The goal is to find, among 13 films that contain cadmium, one with an electron affinity of 4.31 eV to within 0.03 eV. We compute the electron affinity candidate by candidate, using PBE in VASP. These calculations start from structures relaxed earlier with another method, namely PBEsol. Here is the band gap for every candidate, taken from earlier calculations:

```
candidate,crystal structure,film,band gap (eV)
CdTe(110),zinc blende,9.2 Å,1.5
Cd3Te2Se(100),Imm2,9.0 Å,1.5
CdHgTeS(11-20),–,"9 Å, S at the surface",0.6
Zn2Cd3Se2S3(11-20),R3m,8.1 Å,1.8
Cd2Pb3Te5(100),C2/m,19.2 Å,0.4
ZnCdTe2(11-20),–,"9 Å, Te at the surface",1.6
CdSe(10-10),wurtzite,7.5 Å,1.4
Cd2TeS(11-20),P3m1,8.7 Å,1.6
CdPbSeS(11-20),R3m,8.2 Å,1.3
CdGeAsP(11-20),R3m,4.1 Å,1.1
Cd3TeSeS(11-20),P3m1,4.3 Å,2.0
CdSnO3(0001),R-3,5.0 Å,2.0
Mg2Cd3O5(001),–,"12 Å, Mg at the surface",0.6
```

Going by earlier results for films that contain cadmium, those whose band gap is larger mostly have an electron affinity that is smaller. That steers the next pick. Our first calculation is for CdSnO3(0001), which comes to 4.04 eV. Below the target. Next is Cd2TeS(11-20), whose band gap is smaller at 1.6 eV, giving 3.93 eV. Here the rule of thumb fails, since Cd2TeS(11-20) ends up further from the target, so something besides the band gap plays a part. A smaller band gap should bring the value up, so CdGeAsP(11-20) is chosen, with 1.1 eV. Its result is 4.30 eV. So the search is over, since this crystal is the one being looked for.